Target band gap within a set of crystals with the antifluorite structure

This report tracks a search among 8 crystals with the antifluorite structure for a band gap of 9.95 eV within 0.10 eV, using Hartree–Fock in the unnamed plane-wave code, one candidate per run. Known mean atomic masses of the candidates:

<table>
<tr><th>candidate</th><th>mean atomic mass (u)</th></tr>
<tr><td>Li2S</td><td>15.3</td></tr>
<tr><td>Li2Te</td><td>47.2</td></tr>
<tr><td>Li2O</td><td>10.0</td></tr>
<tr><td>K2O</td><td>31.4</td></tr>
<tr><td>Be2C</td><td>10.0</td></tr>
<tr><td>Li2Se</td><td>31.0</td></tr>
<tr><td>K2S</td><td>36.8</td></tr>
<tr><td>K2Te</td><td>68.6</td></tr>
</table>

Earlier results for crystals with the antifluorite structure show that those with a higher mean atomic mass mostly have a smaller band gap. This guides the choice. K2Te comes first and gives 7.58 eV. The value falls short, so we choose a lower mean atomic mass. Li2Te, with 47.2 u, gives 8.35 eV. Too low. We move to a lower mean atomic mass and take K2O (31.4 u), which gives 9.92 eV. The target of 9.95 eV is met, and the search ends with this crystal.